Finding the pressure at which KCaZrTaO6 (F-43m) reaches a given mean nearest-neighbour distance

The task is to find the pressure at which KCaZrTaO6 (F-43m) has a mean nearest-neighbour distance of 2.1626 Å, within 0.0010 Å, using r2SCAN in VASP 6.6.1. Calculations are available only at the following settings: 0, 2, 4, 6 and 8 GPa.

At 8 GPa, the first run yields 2.1426 Å. The value so far is too low. Since pressure usually brings the atoms closer together, the next run uses 4 GPa, which gives 2.1552 Å. The last two runs, joined by a straight line, meet the target at about 1.7 GPa. The run at 2 GPa, the nearest available, gives 2.1619 Å. With this value inside the tolerance, the search is complete after three runs.